Consider 12 crystals of space group P4mm. Using MACE-MPA-0 in MACE 0.3.16, we calculate the mean nearest-neighbour distance candidate by candidate until one reaches 2.9914 Å within 0.0300 Å. We begin with the mean atomic mass, already known for each candidate and collected in the table.

| candidate | mean atomic mass (u) |
|---|---|
| KLa2TaO6 | 59.39 |
| ScCoBC | 31.68 |
| BaPd2SbP | 100.58 |
| BaCaTiNbO6 | 41.42 |
| Hf2Pt3Rh3B2 | 127.26 |
| YSc4AlN6 | 31.65 |
| InAu9SnSb | 177.34 |
| TiIrRuGe | 103.45 |
| HfTiZnPd | 99.54 |
| LiSnH3 | 25.73 |
| Zr2Ge2SeO | 70.45 |
| TiBiO3 | 60.97 |

For crystals of space group P4mm, earlier results indicate that mean atomic mass and mean nearest-neighbour distance mostly rise together: those with a higher mean atomic mass tend to have a larger mean nearest-neighbour distance. We let this steer the search.

We start with HfTiZnPd, for which the calculation gives 2.7618 Å. That falls short, so we pick a candidate with a higher mean atomic mass, namely Hf2Pt3Rh3B2 (127.26 u), which yields 2.2291 Å. Contrary to our rule of thumb, Hf2Pt3Rh3B2 takes us further from the target. Clearly the mean atomic mass does not decide everything, and the search goes on. We are below the target and therefore move to a higher mean atomic mass. For InAu9SnSb, at 177.34 u, we find 2.9985 Å. The result meets the condition, so this is the crystal sought, found after three runs.